Screening crystals of space group P4/mmm for a target Debye temperature

We search 14 crystals of space group P4/mmm for a Debye temperature of 820 K, within 10 K. One candidate is calculated at a time, with PET-OMat-S in UPET. Candidates and their known mean atomic mass:

```
candidate   mean atomic mass (u)
MnFeNi2                     57.0
In4NiPd                    104.1
NbAlC2                      36.0
Fe3Ni2Pt                    80.0
TaNbCo6                     78.4
ZrTi3Nb2N6                  42.1
Mn2CoNi                     56.9
MgNbPt2                    126.8
HfTiN2                      63.6
Fe4Ni2PdPt                  80.3
Mn2FeNi                     56.1
Fe6PtGe                     75.3
Ni2IrRuSi8                  52.9
Al4CuRh5                    68.6
```

The choice follows a trend seen in earlier results for crystals of space group P4/mmm. When the mean atomic mass is higher, the Debye temperature is mostly lower. The first candidate is MnFeNi2. Its Debye temperature comes out as 366 K. This falls short. The next candidate, NbAlC2, has a lower mean atomic mass of 36.0 u. Its result is 818 K. This is the crystal the search looked for.